Task: determine the biaxial strain in the (11-20) plane for which the strain normal to the plane of CrN (WC type) equals 0.65 % to within 0.10 %, using PBE calculations in GPAW 26.7.0. The available settings are -2.4, -1.2, +1.2 and +2.4 %. Runs cannot be performed anywhere else.

At −2.4 % the result is 1.33 %.
At present the value is too high. It is known that a crystal that is stretched in a plane usually gets thinner across it, so the search moves to −1.2 %. This gives 0.62 %.
This is within the tolerance of the target, so the search ends here.
Exactly 0.65 % corresponds, by interpolation, to about −1.25 %.